Calculations with MACE-MPA-0+D3(BJ), performed in MACE 0.3.16, were used to establish at which biaxial strain in the (001) plane the strain normal to the plane of ZrO2 (rutile) came to 0.4 % within a tolerance of 0.1 %. Only the settings -1, -0.5, +0.5 and +1 % were accessible to the calculations.

A first calculation was carried out at -1 % and gave 0.7 %. The current value was too high, and because a crystal that is stretched in a plane usually gets thinner across it, the search turned to the side this implied. At -0.5 % the result was 0.4 %. This met the target of 0.4 % within the tolerance, and no further runs were made.